Among 15 crystals that contain barium, one with a maximum zone-centre phonon frequency without LO shift of 266.1 cm⁻¹ (tolerance 20.0 cm⁻¹) is sought. Candidates are calculated one after the other with MACE-MPA-0 in MACE. The table below gives the volume per atom of the candidates, as obtained in earlier calculations.

```
candidate	structure	volume per atom (Å³)
BaSrHf2O6	Pmm2	14.52
Ba2HfTe4	I4/mmm	38.59
BaAu4P2	R-3m	21.55
BaTi3O6	P4/mmm	12.32
Ba2SrTi3O9	P3m1	13.10
BaSr2Ti3O9	P-3m1	12.55
Ba3HfSn2O9	P4/mmm	14.72
Ba2Ti2Te3Se3	P-6m2	29.92
BaSrZrNbO6	Pmmm	14.51
BaSc2HfO6	P4/mmm	13.31
BaSc2ZrO6	P2_1/c	15.80
Ba3Zr2SnO9	P4/mmm	15.19
Ba2YTaO6	C2/m	15.56
Ba3SrCl4O2	Cm	29.60
BaSn2PbO6	I4mm	14.54
```

For crystals that contain barium, previous results indicate that the maximum zone-centre phonon frequency without LO shift is mostly lower where the volume per atom is larger. This trend is used to choose candidates.

1. We start with Ba3Zr2SnO9, which gives 701.6 cm⁻¹.
2. The result lies above the target. We therefore move to a larger volume per atom and calculate Ba2Ti2Te3Se3 (29.92 Å³), which yields 258.9 cm⁻¹.

Since this is within the tolerance of the target, no further crystals need to be examined.